For MoN (NiAs type), which strain along [0001] under uniaxial stress gives a Fermi velocity of 6.906 ×10⁵ m/s, within 0.010 ×10⁵ m/s? I find out by running PBEsol calculations in GPAW. For this exercise, runs are possible at 0, +0.75, +1.5 and +2.25 % only.

Starting at +2.25 %, I obtain 6.798 ×10⁵ m/s.

Too low on the first run, at a setting that cannot be pushed further: so the remaining candidates all lie on one side. The next run uses +1.5 % and gives 6.900 ×10⁵ m/s.

This meets the target of 6.906 ×10⁵ m/s within the tolerance, and the search stops.